At which strain along [110] under uniaxial stress does the volume per atom of V3Co (Pm-3n) reach 13.069 Å³, within 0.008 Å³? To answer this I ran calculations with MEAM in LAMMPS. Please keep in mind that the runs are restricted to 0, +1, +2 and +3 %.

I began at +2 %, which gave 13.024 Å³.

With the result too low, I relied on the fact that stretching a crystal usually gives it more volume. That points towards +3 %, which gave 13.074 Å³.

With this result the target is met within the tolerance, after two runs.

Between the runs, exactly 13.069 Å³ would lie at about +2.90 %, by interpolation.